A target formation energy among crystals that contain tungsten

Which of 13 crystals that contain tungsten has a formation energy of -0.3749 eV/atom, to within 0.0700 eV/atom? The formation energy is calculated with PBEsol in VASP, one candidate at a time.

The mean atomic mass of each candidate is already known and is listed below.

```
candidate      structure  mean atomic mass (u)
ZrHfW2N4           P-6m2                 86.68
HfNbW2O8            Pmmm                 63.92
WMo6                Fmmm                108.51
Nb6WC2N5            P3m1                 59.67
TaWSi4            P4/nmm                 79.52
WGe3Pb3O12            R3                 63.96
WC               WC type                 97.93
PtIrW6            P4/mmm                186.29
WMoSO3              Amm2                 59.97
ZrHf2WC4            C2/m                 85.01
WMo3Si4Ge4          I4mm                 72.88
TiTaCo12W2          Amm2                 81.48
Al2W        antifluorite                 79.27
```

For crystals that contain tungsten, earlier results link a higher mean atomic mass with a higher formation energy in most cases. That trend steers the choice of candidate. First candidate: Al2W. It gives 0.7288 eV/atom. Too high. The next candidate should have a lower mean atomic mass, so Nb6WC2N5 (59.67 u) is tried. It gives -0.9511 eV/atom. Linear estimate from the last two results: a mean atomic mass of about 66.39 u. The closest remaining candidate is WGe3Pb3O12, at 63.96 u. It gives -1.6714 eV/atom. Against the rule of thumb, WGe3Pb3O12 ends up further from the target. Clearly mean atomic mass is not the only factor. The search goes on. Since the value is too low, WMo3Si4Ge4 is chosen for its higher mean atomic mass of 72.88 u. Its result is -0.3513 eV/atom. That result meets the target of -0.3749 eV/atom, and the search stops after four runs.